### Searching crystals that contain indium for a target band gap

Using LDA in GPAW, candidates from 10 crystals that contain indium are calculated one after the other until one has a band gap within 0.05 eV of 0.28 eV. No relaxation was part of these runs. The structures had already been relaxed with PBEsol.

For guidance, the table gives the known mean atomic mass of every candidate.

| candidate | structure | mean atomic mass (u) |
|---|---|---|
| Al2Ga5InN8 | P-42m | 39 |
| In2CdGeO6 | R3 | 51 |
| In6BiSb2P3 | Cm | 103 |
| In2CS | R3m | 68 |
| GaInCu2O4 | P-3m1 | 47 |
| ScInCdO4 | R3m | 48 |
| Ga2In4Sb3As3 | P3m1 | 99 |
| YSc4InN6 | Pm | 39 |
| InBi | CsCl type | 162 |
| Sc3AlInN5 | Cm | 35 |

Guiding the choice: in earlier results for crystals that contain indium, those with a higher mean atomic mass mostly had a smaller band gap.

In2CS is calculated first and gives 0.00 eV.

With the value too low, ScInCdO4 comes next for its lower mean atomic mass of 48 u, and it gives 1.21 eV.

A linear estimate from the last two results places the target near a mean atomic mass of 63 u. The closest remaining candidate is In2CdGeO6 (51 u), which gives 0.94 eV.

No crystal found for the target of 0.28 eV. According to the guiding rule and the results collected, a suitable crystal would have its mean atomic mass somewhere from 51 u to 68 u. None of the remaining untried candidates has a mean atomic mass in that window. Closest was In2CS, at 0.00 eV.